At which biaxial strain in the (001) plane does the minimum direct gap of Sc2ZnO4 (spinel) reach 5.12 eV, within 0.01 eV? This was determined by B3LYP calculations in the unnamed plane-wave code. The geometries were taken from an earlier relaxation performed with PBEsol. Only the following settings can be computed: -2, -1, 0, +1 and +2 %.

At 0 %, the initial calculation yields 5.21 eV. The value is too high. To establish which way to move, a further run is made at +1 %, with the result 5.16 eV. According to a straight line through the last two values, the target should be met at roughly +1.8 %. The run at +2 %, the nearest setting available, gives 5.12 eV. This agrees with the target of 5.12 eV within the tolerance, and the search ends after three runs.